Finding the strain along [0001] under uniaxial stress that gives ZnSiN2 (P3m1) a target minimum direct gap

To find the strain along [0001] under uniaxial stress that brings the minimum direct gap of ZnSiN2 (P3m1) to 1.82 eV (within 0.01 eV), I ran a series of HSE06 calculations with VASP. Before these calculations, the structures had been relaxed with a different method, PBE. Only the following settings are available for the runs: -1, 0, +1 and +2 %.

Starting at 0 %, the run gives 1.84 eV. Too high, but a single run doesn't show the trend. A second run at +1 % gives 1.81 eV. That meets the target within the tolerance, and the search ends here.